The question addressed here is what share of Cl replaced by I gives Rb2CdCl4 (I4/mmm) a density of 3.719 g/cm³, within 0.100 g/cm³. It is answered by a sequence of PET-MAD-S 1.6 calculations in UPET. Calculations are available only at the following settings: 0, 25, 50, 75 and 100 %.

Starting at 0 %, the value obtained is 3.198 g/cm³.

At the extreme setting used first, the value was too low. This leaves only the settings on one side to be tried. The run at 25 % gives 3.373 g/cm³.

A linear estimate based on the last two results places the target near 74 %. The closest setting that can be used is 75 %, and it yields 4.050 g/cm³.

A straight line through the last two runs reaches the target at about 51 %. The nearest available setting is 50 %, which gives 3.977 g/cm³.

Between the neighbouring settings 25 % and 50 % the result passes the target of 3.719 g/cm³, but neither setting comes within the tolerance. The setting 50 % gives the closest value, 3.977 g/cm³. Interpolating linearly, the target would be reached at roughly 39 %.